Here the task is to find which pressure gives Si7Ge (Amm2) a volume per atom of 19.77 Å³, within 0.06 Å³, and Tersoff calculations in LAMMPS do the work. We're limited here, because the only settings available for a run are 0, 1.5, 3, 4.5 and 6 GPa.

We start at 4.5 GPa, which gives 19.47 Å³. The value so far is too low, and since pressure lowers the volume per atom, the next setting to try is 1.5 GPa, which gives 20.03 Å³.

From the last two runs, a straight line suggests about 2.9 GPa. So 3 GPa is next, being the nearest we have, and it comes out at 19.74 Å³. That is within the tolerance of the target, so the search stops here.